Calculations with PBE, run in Quantum ESPRESSO, can tell us at which thickness of a film with (110) faces the density of states near the Fermi level of MnGa (P4/mmm) comes to 0.577 states/eV per atom, within a tolerance of 0.020 states/eV per atom. It helps to keep in mind that the calculations cover just 3.8, 7.7, 11.5 and 15.3 Å, and nothing beyond these settings.

We begin at 7.7 Å, which gives 0.847 states/eV per atom. That is too high, and a single run does not show which way to move, so a second run is made at 15.3 Å. It gives 0.579 states/eV per atom. This result is within the tolerance, which brings the search to an end.